The task is to find, among 10 crystals of space group Amm2, one whose longitudinal speed of sound is 5.5 km/s, within 0.1 km/s. I calculate candidates one by one with SevenNet-0 in SevenNet.

The table below lists the volume per atom of each candidate from earlier calculations.

| candidate | volume per atom (Å³) |
|---|---|
| Ti3Al8W | 15.8 |
| MgZnSn4O10 | 13.6 |
| CsRbCu2O4 | 21.7 |
| Li8GePbO8 | 10.7 |
| TaCo5IrMo | 12.3 |
| Ta2Nb3C2N3 | 11.3 |
| Ga3InSbAs3 | 26.7 |
| Ca8BiSb3O2 | 26.3 |
| Ta2NbVN4 | 10.6 |
| HfTaNbN3 | 11.4 |

I let earlier results for crystals of space group Amm2 guide the choice. In those, the longitudinal speed of sound is mostly lower where the volume per atom is larger.

First comes HfTaNbN3. Its longitudinal speed of sound is 6.3 km/s. Since the result lies above the target, I pick Ti3Al8W, whose volume per atom is larger at 15.8 Å³. It gives 5.1 km/s. A straight line through the last two results puts the target at a volume per atom of about 14.3 Å³. Of the crystals left, MgZnSn4O10 comes nearest (13.6 Å³), and it gives 6.0 km/s. After three runs, the search ends without a match. The results so far and the rule behind the search point to a crystal with a volume per atom between 13.6 Å³ and 15.8 Å³, but none of the untried candidates lies in that range. The closest value comes from Ti3Al8W, at 5.1 km/s.